Target: a density of 3.81 g/cm³ for MgTiO3 (I4/mcm), with a tolerance of 0.01 g/cm³. We vary the pressure and calculate each case with MACE-MPA-0 in MACE. Any run has to use one of 0, 2, 4 and 6 GPa. Settings in between are not available.

At 6 GPa the result is 3.85 g/cm³. So far the result is too high. The physics helps here: pressure raises the density. Following that, we run 2 GPa and obtain 3.77 g/cm³. Fit a straight line to the last two results and the target lands at roughly 4.0 GPa. At 4 GPa, the nearest setting, we get 3.81 g/cm³. That lands within the tolerance around the target 3.81 g/cm³, and we stop.